Exercise: which of 13 crystals of three elements has a density of 5.34 g/cm³, within 0.20 g/cm³? The density is calculated with PBE in VASP 6.6.1, one candidate at a time.

The mean atomic mass is known in advance for each crystal. Here are the values.

```
candidate         mean atomic mass (u)
MgZn4O (P4/nmm)                   50.3
CdHg3S4 (I-42m)                  105.3
PrScO (P6/mmm)                    67.3
Cd3Te2Se (P1)                    111.9
Ti4BeP (P4/mmm)                   38.6
Mg5ZrN2 (P-6m2)                   30.1
NaWSe3 (Cmmm)                     88.7
Y2GeS4 (spinel)                   54.1
In4TeS (Cmmm)                    103.2
Zr3HfS8 (P2/m)                    59.1
Tb4WO (I4/mmm)                   139.3
In2GeO2 (I4/mmm)                  66.9
In3Sb2As (I4mm)                  110.5
```

What do earlier results tell us? For crystals of three elements, the density is mostly higher when the mean atomic mass is higher. We pick candidates with this in mind. The first candidate is In4TeS. Its density comes out as 4.23 g/cm³. The value is below the target. The next candidate should have a higher mean atomic mass. We take Tb4WO, whose mean atomic mass is 139.3 u. The result is 7.15 g/cm³. A straight line through the last two results puts the target at a mean atomic mass of about 116.9 u. Of the crystals left, Cd3Te2Se comes nearest, with 111.9 u. It gives 5.45 g/cm³. The search ends here, since this crystal is the one we looked for.